**Adjusting the pressure to set the lattice parameter a of WSnO5 (Pm)**

Let us ask at what pressure the lattice parameter a of WSnO5 (Pm) equals 3.6800 Å, allowing a tolerance of 0.0080 Å. The answer comes from calculations with PBEsol, made in VASP 6.6.1. Only a discrete set of settings can be examined here, namely 0, 5, 10 and 15 GPa.

The first run, at 0 GPa, gives 3.7938 Å.

The value so far is too high. Since pressure usually shortens the lattice parameters, the next setting lies on the side that corrects this, and it is 10 GPa. It gives 3.6751 Å.

That is within the tolerance, and the search stops here.

An interpolation between the runs places the exact value of 3.6800 Å at about 9.59 GPa.